Pressure needed for a given density of KScRu2O6 (P4/mmm)

The question is at which pressure the density of KScRu2O6 (P4/mmm) reaches 5.36 g/cm³, within 0.02 g/cm³. Calculations with MACE-MPA-0 in MACE answer it. Runs are available only at 0, 3, 6 and 12 GPa.

The first setting is 0 GPa. It gives 5.25 g/cm³.

So far the result is too low. Because pressure raises the density, the search moved to 3 GPa. That run gave 5.33 g/cm³.

The value moved toward the target but fell short. So the next run goes further, to 6 GPa. It gives 5.41 g/cm³.

No setting meets the target of 5.36 g/cm³. The two neighbouring settings 3 GPa and 6 GPa give results on either side of it. Both miss the tolerance. The best available setting is 3 GPa, which gives 5.33 g/cm³. Linear interpolation puts the target near 4.1 GPa.

The following table gives every run from the text above. The rows follow the order of the runs.

| pressure (GPa) | density (g/cm³) |
|---|---|
| 0 | 5.25 |
| 3 | 5.33 |
| 6 | 5.41 |